Which pressure gives Cu2AgSb (F-43m) the wanted minimum optical phonon frequency

For Cu2AgSb (F-43m), the pressure is varied until the minimum optical phonon frequency comes within 1 cm⁻¹ of 55 cm⁻¹. All runs use PET-MAD-S 1.6 in UPET. The choice of setting is limited to 0, 2, 4 and 6 GPa.

The search starts at 6 GPa. The result there is 72 cm⁻¹. The search began at the end of the range. That first value was too high. So the remaining settings all lie on one side. Next comes 2 GPa, which gives 55 cm⁻¹. This is within the tolerance of the target. The search ends.